Our target is a mean nearest-neighbour distance of 2.7182 Å for InP (rock salt), within 0.0009 Å. We vary the thickness of a film with (001) faces and calculate each setting with MACE-MPA-0 in MACE. Here the calculation accepts only a few settings, namely 5.5, 8.3, 11.1 and 13.8 Å.

Our first setting is 13.8 Å. It gives 2.7206 Å.

Our first choice is the setting at one end of the range, and the result is too high. Only one side is left to search. We continue with 11.1 Å, which gives 2.7183 Å. This is within the tolerance, so the search stops here.